The task is to find, among 9 crystals that contain copper, one whose shear modulus equals 58 GPa within 1 GPa. Calculations with EAM in LAMMPS 22 Jul 2025 are done one candidate at a time. Earlier calculations give the mean nearest-neighbour distance for every candidate. The following table lists them.

| candidate | structure | mean nearest-neighbour distance (Å) |
|---|---|---|
| Co5CuPt2 | P3m1 | 2.527 |
| Co3Cu5 | P2/m | 2.517 |
| Co7Cu3 | P3m1 | 2.507 |
| CoNi2Cu3 | Pmmm | 2.495 |
| Co9CuAg2 | Pm | 2.490 |
| Co2CuAg | P-6m2 | 2.559 |
| Co2Cu3 | Immm | 2.504 |
| Al3Cu2Pt | Fmm2 | 2.533 |
| CoCu5 | C2/m | 2.539 |

The choice is guided by a trend. For crystals that contain copper, those with a larger mean nearest-neighbour distance mostly show a lower shear modulus.

The starting candidate is Co5CuPt2. The value obtained is 52 GPa. This is too low. The next candidate should have a smaller mean nearest-neighbour distance. We take Co3Cu5, with a mean nearest-neighbour distance of 2.517 Å. It gives 59 GPa. This is the crystal we were looking for.